## Searching among sheets that contain molybdenum for a target electron affinity

We have 8 sheets that contain molybdenum and want one with an electron affinity of 3.64 eV, give or take 0.09 eV. The electron affinity is calculated with PBEsol, using CP2K 2026.2, for one crystal at a time.

The following table gives the mean nearest-neighbour distance for each candidate, as obtained in earlier calculations.

\begin{tabular}{lr}
\hline
candidate & mean nearest-neighbour distance (Å) \\
\hline
Nb2MoS6 & 2.439 \\
WMoTe4 & 2.755 \\
Ta2MoS6 & 2.430 \\
W2MoS6 & 2.399 \\
WMoSe2S2 & 2.443 \\
V2MoS6 & 2.339 \\
Mo3Se2S4 & 2.425 \\
MoTeSe & 2.609 \\
\hline
\end{tabular}

The search is guided by a trend seen in earlier results for sheets that contain molybdenum, where a larger mean nearest-neighbour distance mostly goes with a smaller electron affinity. Our first calculation is for Mo3Se2S4, with a result of 4.05 eV. To bring the result down, we pick a crystal with a larger mean nearest-neighbour distance, namely Nb2MoS6 at 2.439 Å. The calculation gives 6.01 eV. The result for Nb2MoS6 moved away from the target, against the rule of thumb. So mean nearest-neighbour distance is not all that counts, and we carry on with the search. Since we are above the target, we move to a larger mean nearest-neighbour distance. The candidate is WMoTe4 (2.755 Å), and it gives 3.64 eV. That is within the tolerance, so this crystal is the one we wanted.